At which pressure does the density of Ni2PdRuSi2Ge2 (Pm) reach 8.07 g/cm³, within 0.04 g/cm³? Calculations with PET-OMat-S in UPET answer this. Values are available at 0, 5, 10 and 20 GPa. Other settings have no entries.

The first run, at 0 GPa, gives 7.84 g/cm³. Because pressure raises the density, a value that is too low calls for a move to 5 GPa. The run with 5 GPa gives 8.08 g/cm³. This is close enough to 8.07 g/cm³. The search is complete.